The aim is to identify, from 15 crystals that contain carbon, a crystal whose band gap equals 0.55 eV with a tolerance of 0.10 eV. Candidates are calculated one after another with rVV10 in the unnamed code. Earlier calculations provide the volume per atom for every candidate, as summarised in the following table.

| candidate | volume per atom (Å³) |
|---|---|
| Se2C (R-3c) | 28.35 |
| H8C9S (P2_1/c) | 9.74 |
| SiH9C3Cl (P2_1/m) | 10.65 |
| H2C5S2BrN2 (P2_1/c) | 14.94 |
| CS2 (R-3c) | 25.21 |
| Te2H3C4NO (P-1) | 14.60 |
| Te2C (R-3c) | 33.37 |
| Te2C (Pbcn) | 33.67 |
| PH5C4SO4 (P-1) | 11.85 |
| Te2C (Cmce) | 32.91 |
| H2C4SN (P2_1/c) | 11.49 |
| H4C5 (P2_1/c) | 9.22 |
| H8SeC9 (P2_1/c) | 10.24 |
| Te2C (Pa-3) | 34.77 |
| H2C11OF4 (P-1) | 10.51 |

Among crystals that contain carbon, previous calculations show that a larger volume per atom generally accompanies a smaller band gap. The selection is informed by this correlation. We begin with H2C11OF4, for which the band gap is 1.72 eV. As this exceeds the target, a crystal with a larger volume per atom is chosen next: H2C5S2BrN2, with 14.94 Å³, which gives 1.16 eV. Since the result lies above the target, the next candidate should have a larger volume per atom. The choice is CS2 (25.21 Å³), giving 2.61 eV. With CS2, the result diverges from the target despite the rule of thumb, suggesting that factors other than the volume per atom also play a role. The search goes on. With the value too high, a larger volume per atom is sought, and Te2C (Pbcn) (33.67 Å³) is selected. It returns 0.55 eV. This crystal therefore meets the criterion of 0.55 eV, and the search concludes after four runs.